**The density of states near the Fermi level across crystals of space group Fmm2: locating a target value**

Which of 12 crystals of space group Fmm2 has a density of states near the Fermi level of 0.642 states/eV per atom (tolerance 0.020 states/eV per atom)? Candidates are evaluated sequentially with PBE in Quantum ESPRESSO.

For each candidate, the volume per atom is available from earlier calculations and is given in the table below.

| candidate | volume per atom (Å³) |
|---|---|
| ZnRh2Ge3 | 15.994 |
| Cu2PbP2Cl2 | 23.495 |
| FeNi3B2 | 8.870 |
| CoPd3B2 | 11.239 |
| MnFe4Co2 | 11.383 |
| Cu2GeP2Cl2 | 21.189 |
| Ba2Ru2N3F3 | 19.725 |
| CdRh2Ge3 | 17.021 |
| TaWMo | 16.619 |
| CdRh2Pb3 | 21.995 |
| Cu2SnP2Cl2 | 22.777 |
| W3SiGe5 | 15.111 |

Candidates are ordered using a trend found earlier for crystals of space group Fmm2, in which a larger volume per atom mostly goes with a lower density of states near the Fermi level.

1. Starting with Ba2Ru2N3F3, the density of states near the Fermi level is 0.184 states/eV per atom.
2. The last value lies below the target. Moving to a smaller volume per atom, CoPd3B2 (11.239 Å³) is calculated, and 0.629 states/eV per atom is obtained.

As this result lies within tolerance of the target value, this crystal is the one sought.